Picking a crystal from crystals that contain zinc by its c-axis lattice thermal conductivity at 300 K

This search aims to find which of 9 crystals that contain zinc reaches a c-axis lattice thermal conductivity at 300 K of 4.66 W/(m K), to within 0.40 W/(m K). The calculations use PET-OMat-S in UPET, one crystal after another.

Previous calculations supply the starting point here, namely the Debye temperature of each candidate:

| candidate | structure | elastic Debye temperature (K) |
|---|---|---|
| Mg2ZnCdO4 | P3m1 | 410.00 |
| ZnTe | wurtzite | 210.86 |
| Zn2BeSeS2 | P3m1 | 362.32 |
| ZnS | wurtzite | 359.93 |
| ZnCd5Te4Se2 | P3m1 | 171.57 |
| ZnCd3Te4 | P3m1 | 166.42 |
| Zn2CdSeS2 | I-4m2 | 276.20 |
| ZnCd3Te2Se2 | P3m1 | 181.74 |
| ZnHgS2 | P6_3mc | 229.57 |

Among crystals that contain zinc, the Debye temperature and the c-axis lattice thermal conductivity at 300 K tend to rise together in earlier results, so a higher Debye temperature points to a higher c-axis lattice thermal conductivity at 300 K. This helps decide where to look. To start with, ZnCd3Te4 is calculated and gives 3.29 W/(m K). The result falls short, which calls for a crystal with a higher Debye temperature. The choice falls on ZnCd3Te2Se2, at 181.74 K, and the calculation gives 4.40 W/(m K). That falls inside the tolerance, so this is the crystal the search set out to find.